For ScCrMo2 (P2/m), we seek the biaxial strain in the (100) plane that brings the density to 7.97 g/cm³, allowing a deviation of 0.01 g/cm³. The values come from VASP calculations with PBEsol. Calculations are available at -2, -1, 0, +1 and +2 % and at no other settings.

We begin at 0 %, where the calculation yields 7.89 g/cm³.
With the current result too low, the next step follows from the fact that stretching a crystal usually lowers its density. That step is -2 %, and its value is 8.01 g/cm³.
A linear estimate from the last two results puts the target near -1.3 %. The closest setting that can be used is -1 %, where the result is 7.95 g/cm³.
Between -2 % and -1 %, two adjacent settings, the target of 7.97 g/cm³ is passed, but both results miss it by more than the tolerance. Of these, -1 % comes nearest, at 7.95 g/cm³. Linear interpolation places the target at about -1.3 %.